## A crystal with the wanted minimum direct gap, picked from crystals of space group R-3m

Goal: find which of 9 crystals of space group R-3m has a minimum direct gap of 2.351 eV, within 0.100 eV. We calculate the minimum direct gap one candidate at a time with r2SCAN in GPAW.

Each candidate's formation energy is known from previous calculations and listed below.

\begin{tabular}{lr}
\hline
candidate & formation energy (eV/atom) \\
\hline
SnCO4 & -0.93 \\
Sr3Nb2O8 & -3.17 \\
Cs2ClF & -2.53 \\
Ba2CaB2O6 & -3.07 \\
NaPF4 & -2.08 \\
Y4HfTi3O14 & -3.70 \\
CaAs2C & 0.12 \\
NaRhO2 & -1.29 \\
Li2HCl & -1.17 \\
\hline
\end{tabular}

For crystals of space group R-3m, past results show formation energy and minimum direct gap mostly moving in opposite directions: a higher formation energy, a smaller minimum direct gap. That steers the search.

1. The first run is Li2HCl, giving 4.645 eV.
2. Since the value exceeds the target, the next candidate is CaAs2C, whose formation energy is higher at 0.12 eV/atom. Its result is 0.917 eV.
3. Below target. Next is SnCO4, with a lower formation energy (-0.93 eV/atom). Result: 2.413 eV.

That settles it: this is the crystal we were looking for.